BiSbTe3 (single layer) and biaxial strain in its plane: a step-by-step search for a wanted mean nearest-neighbour distance

This search asks which biaxial strain in its plane gives BiSbTe3 (single layer) a mean nearest-neighbour distance of 3.0916 Å, with a tolerance of 0.0020 Å. The answer comes from a series of calculations with r2SCAN in GPAW. Only 0, +1.5, +3 and +4.5 % are available as settings for the runs, and any answer must be chosen from among them.

To get started, we calculate at 0 % and obtain 3.0615 Å. Because the current value is too low, we need to push it the other way. Here a basic physical fact helps: stretching a crystal usually moves its atoms apart. Following it, we choose +3 % and obtain 3.0924 Å. That result is close enough to the target, 3.0916 Å, and the search ends after two runs.